Which of 9 crystals that contain caesium has an effective electron mass of 0.340 mₑ, within 0.010 mₑ? The effective electron mass is calculated with PBE in VASP 6.6.1, one candidate at a time.

The band gap of each candidate is known from earlier calculations, as listed below.

```
candidate,structure,band gap (eV)
CsSrI3,cubic perovskite,3.6
CsK3Ag2Bi2,Pm,0.7
Cs2Y2Cd2TeSe5,Amm2,1.9
Cs2Zn3TeN2,P6/mmm,0.4
Cs4HBr2F,Cmmm,3.2
Cs2BrCl,P4mm,4.4
CsRbSn2Cl6,P4/mmm,1.0
CsBr,rock salt,4.3
CsAsH2O4,P2_1/m,3.8
```

For crystals that contain caesium, a larger band gap has mostly gone with a larger effective electron mass in earlier results. The choice is guided by that.

With Cs2Y2Cd2TeSe5 as the starting point, the result is 0.244 mₑ.

Too low. Turning to a larger band gap, the next candidate is CsSrI3 (3.6 eV), which gives 0.337 mₑ.

This crystal is the one sought, matching 0.340 mₑ. The search ends after two runs.